This memo tracks a search: for CoIr (NiAs type), what biaxial strain in the (0001) plane brings the density of states near the Fermi level to 1.44 states/eV per atom within 0.01 states/eV per atom? Each run uses PBE in VASP. Keep in mind that the calculations can only be done at 0, +1.2, +2.4 and +3.6 %.

First up is 0 %, giving 1.40 states/eV per atom. The starting run used an end-of-range setting, and the result undershot. Only one side is left to try, so +1.2 % comes next, with a result of 1.44 states/eV per atom. Close enough to the target of 1.44 states/eV per atom, so we are done after two runs.